Sought: the strain along a shortest lattice vector under uniaxial stress that gives PtSnSeS3 (single layer) a minimum direct gap of 1.570 eV ± 0.007 eV. Method: PBEsol. Program: GPAW. The calculations used structures previously relaxed with PBE. Calculations are available only at 0, +1.5, +3 and +6 %.

At 0 %, the calculation yields 1.590 eV. The value from the first run, taken at the outermost setting, was too high. This left one side of the range open, and +1.5 % was tried next, with the result 1.557 eV. The search ends without a match. Settings 0 % and +1.5 % are neighbours and their results enclose 1.570 eV, yet both fall outside the tolerance. Closest: +1.5 %, 1.557 eV. Interpolated setting for the target: about +0.9 %.